This search looks for the share of Sb replaced by P that gives Al2SbAs (R3m) a mean nearest-neighbour distance of 2.42 Å, within 0.01 Å. All runs use PBEsol in GPAW. Calculations can be done for 0, 33.3, 66.7 and 100 % and for no other settings.

Run 1, at 0 %: 2.52 Å. Run one was at an extreme setting. The value was above the target. Only one direction is left to search. 66.7 % was tried next. Result: 2.42 Å. The value is within the tolerance. The target was 2.42 Å. Runs made: two runs.